The mean nearest-neighbour distance of LaInPd2 (P6_3/mmc) depends on the pressure. Runs with PBEsol in VASP 6.6.1 are used to find where it comes to 2.810 Å, within 0.002 Å. Runs can only be done at 0, 2, 4 and 8 GPa. Nothing in between is available.

Starting at 8 GPa, the calculation returns 2.785 Å. So far the result is too low. It is known that pressure usually brings the atoms closer together. This points to 4 GPa as the next setting, and it gives 2.809 Å. The target of 2.810 Å is met within the tolerance, and the search finishes after two runs.